Question: at which pressure does the minimum direct gap of H17C20N2ClO4 (P1) reach 2.939 eV, within 0.010 eV? Answered with rVV10 calculations in VASP 6.6.1. Runs are limited to 0, 1.5, 3 and 4.5 GPa.

Starting at 1.5 GPa, the result is 3.010 eV.

Above target. To find the direction, a second run at 4.5 GPa: 2.912 eV.

The last two points put the target near 3.7 GPa on a straight line. Run at 3 GPa, the nearest available, gives 2.942 eV.

This meets the target within the tolerance, and no further runs are needed.